The pressure at which the band gap of ZnCdTe2 (P3m1) reaches 1.632 eV within 0.020 eV is sought. It is determined by r2SCAN calculations with GPAW. Prior to these calculations, the structures had been relaxed with PBEsol. Only 0, 1.5, 3 and 6 GPa are supported as settings for new runs.

Starting at 0 GPa, the result is 1.320 eV. With the end of the range already tried and found too low, the remaining settings all lay on one side. Of these, 3 GPa was chosen next. It gave 1.501 eV.

Linear estimation from the last two runs gives about 5.2 GPa. The run is made at 6 GPa, the closest available, with the result 1.646 eV. With this, 1.632 eV is matched within the tolerance after three runs, and the search is closed.